Target: a minimum direct gap of 1.86 eV for Mg2ZnCdS4 (Pm), to within 0.01 eV, by varying the biaxial strain in the (010) plane. Calculations were done with PBEsol in VASP. Only 0, +0.75, +1.5 and +2.25 % can be used as settings for the runs.

The first run, at 0 %, gives 2.00 eV.

Starting from an extreme setting gave a value above the target. That leaves only the settings on one side, and +1.5 % comes next, at 1.86 eV. That is within the tolerance of the target, so the search stops here.